This search covers 13 crystals that contain aluminium. The target minimum direct gap is 6.62 eV, with a tolerance of 0.10 eV. One candidate at a time is calculated with r2SCAN, using the unnamed code.

Earlier calculations give the mean nearest-neighbour distance of each candidate. The table lists them.

```
candidate             mean nearest-neighbour distance (Å)
Sc3Al2N5 (I4/mmm)                                   2.107
Al2Ga3InN6 (P3m1)                                   1.933
AlIn5Sb6 (P3m1)                                     2.792
Al2SiO5 (Cmcm)                                      1.774
Al3In2As2P3 (R3m)                                   2.432
AlB5As2P4 (Cm)                                      2.021
LaY2AlO6 (P3m1)                                     2.181
LuAlIn2O6 (R3)                                      2.001
GaAlN2 (P-6m2)                                      1.906
Al5As4P (Cm)                                        2.425
KAl4IO6 (P6/mmm)                                    1.999
Al3Ga2BN6 (P3m1)                                    1.818
Zn2AlInO5 (P6_3/mmc)                                1.947
```

We use a rule from earlier results for crystals that contain aluminium. In these crystals, the minimum direct gap mostly falls as the mean nearest-neighbour distance rises. So a larger mean nearest-neighbour distance points to a smaller minimum direct gap.

LuAlIn2O6 is the first candidate. It gives a minimum direct gap of 3.25 eV. The value lies below the target. So the next candidate should have a smaller mean nearest-neighbour distance. We take Al2SiO5, whose mean nearest-neighbour distance is 1.774 Å. The result is 6.58 eV. This crystal meets the target within the tolerance. No further candidates are needed.